Here we search for the biaxial strain in the (001) plane that gives Ta3Co5Rh2Ru2 (Pmm2) an in-plane stress of -6.006 GPa, within 1.000 GPa, using MACE-MPA-0 in MACE 0.3.16. The choice is limited to -3, -1.5, +1.5 and +3 %, the only settings at which runs can be made.

Start with -3 %: the result is -12.472 GPa. The current value is too low. Since more stretching needs more tensile stress, we choose +1.5 %, and the result is 4.373 GPa. A linear estimate from the last two runs points to about -1.3 %, so we run at -1.5 %, the closest setting, and get -5.665 GPa. The result is within the tolerance, so no more runs are needed. The search took three runs.